Searching crystals of three elements for a given effective hole mass

Take 10 crystals of three elements. We're looking for an effective hole mass of 0.925 mₑ, to within 0.070 mₑ. We compute one candidate at a time, with PBE+U in Quantum ESPRESSO 7.5. Structures first, then these numbers. The structures were relaxed with PBEsol.

The table below shows the band gap for each candidate. We have these from earlier calculations.

```
candidate,band gap (eV)
Na2CrO4 (Cmcm),2.91
Li2CrO4 (Cmcm),2.55
FeSeS (P2/m),0.63
MnCdTe2 (P3m1),0.91
MnCd2S3 (Imm2),0.97
FeSeS (P2_12_12),0.92
MgZn2Se3 (I-4m2),1.80
Cu4NCl (P-43m),1.18
MgZn2O3 (I-4m2),1.93
Cu4BrN (P-43m),1.06
```

Earlier results for crystals of three elements show a pattern. Those with a larger band gap mostly have a larger effective hole mass. We use that to pick the next candidate. First candidate: MnCdTe2. Result: 0.213 mₑ. The value is too low, so we move to a larger band gap. We take Cu4NCl (1.18 eV) and get 0.982 mₑ. That matches 0.925 mₑ. This is the one. It took two runs.